Problem: which of 9 crystals of space group R3m has a Fermi velocity of 2.147 ×10⁵ m/s within 0.200 ×10⁵ m/s? The Fermi velocity is calculated one candidate at a time with LDA in FLEUR. The atomic positions and cell shapes come from an earlier relaxation with PBE+D3(BJ). The following table gives the known mean atomic mass of all candidates.

```
candidate  mean atomic mass (u)
NiPtTe2                  127.24
TaSe2                    112.96
NbSe2                     83.62
HgSiSb2                  118.05
SiPbSb2                  119.70
AlAuPCl                   72.59
TaS2                      81.69
VSe2                      69.63
NbTeSe                    99.83
```

In earlier results for crystals of space group R3m, the Fermi velocity mostly rises with the mean atomic mass: a higher mean atomic mass goes with a higher Fermi velocity. The candidates are chosen accordingly.

The first run, on HgSiSb2, yields 9.177 ×10⁵ m/s.

The result exceeds the target. The next candidate has a lower mean atomic mass: VSe2 (69.63 u), giving 2.058 ×10⁵ m/s.

With 2.058 ×10⁵ m/s, VSe2 meets the target of 2.147 ×10⁵ m/s after two runs.